Minimum direct gap among crystals that contain gallium

For 16 crystals that contain gallium, the minimum direct gap is calculated successively with WC in FLEUR MaX-R8.1 until one is found with a value of 1.13 eV, within 0.10 eV. The atomic positions and cell shapes were taken from earlier relaxations carried out with r2SCAN. For all candidates, the mean atomic mass is available beforehand and appears in the table that follows.

```
candidate          mean atomic mass (u)
YScGa2N4 (I-4)                       41
GaN (NiAs type)                      42
Al3GaSb2As2 (Pm)                     68
YSc2Ga2N5 (R3m)                      39
GaIn3P4 (Cm)                         67
YGa5N6 (P-3m1)                       43
GaN (rock salt)                      42
GaAlP2 (P3m1)                        40
Zn2GaIn3O8 (R-3m)                    48
GaS (Pnnm)                           51
YGa2InN4 (I-4)                       50
Ga4AsP3 (P-43m)                      56
GaAgSe2 (I-42d)                      84
AlGa3Sb4 (P-43m)                     90
AlGa2Sb3 (P3m1)                      89
GaAlP2 (I-42d)                       40
```

In crystals that contain gallium, a higher mean atomic mass has usually been associated with a smaller minimum direct gap. This observation, limited to crystals that contain gallium, guides the order in which candidates are examined.

The search begins with GaAlP2 (P3m1), for which the calculation gives 1.52 eV.

The value lies above the target. The next candidate is therefore Zn2GaIn3O8, with a higher mean atomic mass of 48 u, and its calculation yields 1.41 eV.

Joining the last two results by a straight line indicates a mean atomic mass of roughly 68 u for the target. The nearest remaining candidate is Al3GaSb2As2 (68 u), which gives 0.27 eV.

The last two results, taken along a straight line, suggest a mean atomic mass near 53 u. Among those not yet calculated, GaS comes closest at 51 u. Its result is 2.00 eV.

A straight line through the last two results places the target at a mean atomic mass of about 60 u. Among the remaining candidates, Ga4AsP3 comes nearest, with 56 u, and gives 1.16 eV.

This crystal is therefore the one sought, and the search concludes.